The aim is a crystal with a band gap of 4.91 eV, within 0.20 eV, chosen from 11 crystals of space group Cm. Candidates are calculated one by one with PBEsol0 in the unnamed code. Before these calculations, the structures had been relaxed with another method, namely r2SCAN.

I already know the mean atomic mass of all candidates. Here it is:

```
candidate      mean atomic mass (u)
ScAlGa4N6                     36.24
La5ScO9                       58.90
AlGa2InO6                     37.72
Zn4Cd2TeSe2S3                 72.34
Zn4Cd2Te2SeS3                 76.39
LuAlGa2O6                     43.74
La5YO9                        61.83
ScAlGa2O6                     30.74
La5LuO9                       67.57
Ga6Sb4AsP                     84.27
Zn4Cd2Te3S3                   80.44
```

For crystals of space group Cm, I know from earlier results that the band gap mostly falls as the mean atomic mass rises. Where I need a smaller band gap, I pick a candidate whose mean atomic mass is higher.

I start with Zn4Cd2TeSe2S3, whose band gap comes out at 1.88 eV.

Too low, then. I move to LuAlGa2O6, whose mean atomic mass is lower at 43.74 u, and get 5.02 eV.

The result lies within the tolerance of the target, which makes this the crystal I wanted.